**Search for a given density of states near the Fermi level among films that contain titanium**

The target is a density of states near the Fermi level of 0.52 states/eV per atom, within 0.04 states/eV per atom, among 10 films that contain titanium. Each candidate is calculated in turn with r2SCAN, using the unnamed plane-wave code.

Each candidate's mean nearest-neighbour distance, taken from earlier calculations, is shown in the following table.

```
candidate        crystal structure                     film  mean nearest-neighbour distance (Å)
TiMoN(100)                    Imma                    8.3 Å                                 2.02
TiSi(010)                     Cmmm                    4.1 Å                                 2.61
Ti4Al5Ag(110)               P4/mmm                    6.0 Å                                 2.77
Ti2AlGa(110)                  Pmmm                    4.6 Å                                 2.75
TiIrO4(010)                   Cmmm                   12.9 Å                                 1.94
Ti2NiIrGe2(100)             Pmn2_1                    5.8 Å                                 2.45
TiTaSi2(100)                     –  10 Å, Ti at the surface                                 2.57
TiAlCu2(110)                  P4mm                    8.3 Å                                 2.48
TiAl(110)                   P4/mmm                    4.0 Å                                 2.73
TiTaAlC(11-20)               P-3m1                    6.2 Å                                 2.22
```

Within films that contain titanium, earlier results link a larger mean nearest-neighbour distance to a higher density of states near the Fermi level in most cases, which guides the choice of candidates.

Starting with Ti2AlGa(110) gives 1.40 states/eV per atom. Since the result exceeds the target, TiTaAlC(11-20) follows, its mean nearest-neighbour distance being smaller at 2.22 Å. The result is 0.51 states/eV per atom. This crystal matches the target of 0.52 states/eV per atom and is the one that was looked for. The search ends after two runs.